We ask which of 8 crystals of space group Fm-3m has a minimum direct gap of 7.0 eV, within 0.2 eV. The minimum direct gap is calculated with r2SCANh in VASP 6.6.1, one candidate at a time. Before these calculations, the crystal structures had been relaxed with PBEsol.

The following table gives the mean atomic mass, already available for all candidates.

```
candidate,mean atomic mass (u)
Cs2TeCl6,67.3
Ba2TiSnO6,53.7
Li3As,23.9
Na2LiScF6,21.2
KNa2ScF6,24.4
Li3Bi,57.4
Li3Sb,35.6
K6I3N,62.9
```

The choice of candidates is guided by earlier results for crystals of space group Fm-3m, in which a higher mean atomic mass usually came with a smaller minimum direct gap.

We begin with Cs2TeCl6, for which the calculation gives 3.6 eV. As the value is too low, the next candidate should have a lower mean atomic mass. For Li3Sb, with 35.6 u, the calculation gives 3.5 eV. The result for Li3Sb moved away from the target, against the rule of thumb, so the mean atomic mass is evidently not all that matters. The search continues. Being below the target, this result leads us to Na2LiScF6, which has a lower mean atomic mass of 21.2 u. The calculation returns 8.1 eV. A linear estimate from the last two results suggests a mean atomic mass near 24.6 u. The closest remaining candidate is KNa2ScF6, with 24.4 u, which yields 7.0 eV. The search thus ends with this crystal, which matches the target of 7.0 eV within the tolerance. In total it took four runs.